**Finding the biaxial strain in the (001) plane that gives AlCoCuAg (I-4m2) its target maximum atomic spin moment**

We want the biaxial strain in the (001) plane at which the maximum atomic spin moment of AlCoCuAg (I-4m2) comes to 1.02 μB, give or take 0.01 μB, and we are finding it with PBEsol in VASP. We can carry out the calculations at -2, -1, 0, +1 and +2 %, and at no other settings.

First up is the run at 0 %, which gives 0.94 μB.

Too low so far. To see which way the value moves, we ran a second point at -1 % and got 0.89 μB.

From the last two points, a straight line hits the target at roughly +1.6 %. The closest setting on offer is +2 %, with a result of 1.01 μB.

This meets the target of 1.02 μB within the tolerance, and the search is finished.